**Tuning the volume per atom of ZnS (P6_3mc) by biaxial strain in the (0001) plane**

To find the biaxial strain in the (0001) plane giving ZnS (P6_3mc) a volume per atom of 19.498 Å³ (tolerance 0.050 Å³), a series of PBEsol calculations was run in GPAW 26.7.0. Settings other than 0, +1.2, +2.4 and +3.6 % cannot be run.

The search starts at 0 %, with a result of 19.198 Å³.

Stretching a crystal usually gives it more volume, and the value so far is too low. The next run accordingly uses +2.4 % and yields 19.833 Å³.

The linear estimate is +1.1 %. The next run is therefore at +1.2 %, and it gives 19.514 Å³.

The deviation from the target is within the tolerance, which ends the search.